**Finding the strain along [100] under uniaxial stress that gives BaSrAl8 (Cmmm) a chosen volume per atom**

The strain along [100] under uniaxial stress is varied for BaSrAl8 (Cmmm). The aim is a volume per atom of 22.91 Å³, with a tolerance of 0.02 Å³. VASP computes each run with PBE. The available settings are -1.6, -0.8, 0, +0.8 and +1.6 %. No others can be used.

A run at -1.6 % comes first. It returns 22.79 Å³. The value so far is too low. We know that stretching a crystal usually gives it more volume. The next setting is therefore 0 %. It gives 23.02 Å³.

Draw a straight line through the last two points. It meets the target near -0.77 %. At -0.8 %, the closest setting, we get 22.91 Å³. This is close enough. The search is complete after three runs.

The table lists every run described above, in the order in which it was made.

| strain (%) | volume per atom (Å³) |
|---|---|
| -1.6 | 22.79 |
| 0 | 23.02 |
| -0.8 | 22.91 |